Here we look for a biaxial strain in the (010) plane that brings the mean nearest-neighbour distance of ZnCd2SeS2 (Imm2) to 2.442 Å. The tolerance is 0.001 Å. The runs use Stillinger-Weber in LAMMPS. Only a fixed set of settings can be run: -2.4, -1.6, -0.8 and 0 %.

The first run, at 0 %, gives 2.472 Å. With the value too high, we look to what we know: stretching a crystal usually moves its atoms apart. This points to -1.6 %, which gives 2.451 Å.

The linear estimate from the last two runs is about -2.29 %. The nearest setting is -2.4 %. There we get 2.442 Å. Good, that is within the tolerance. No more runs are needed.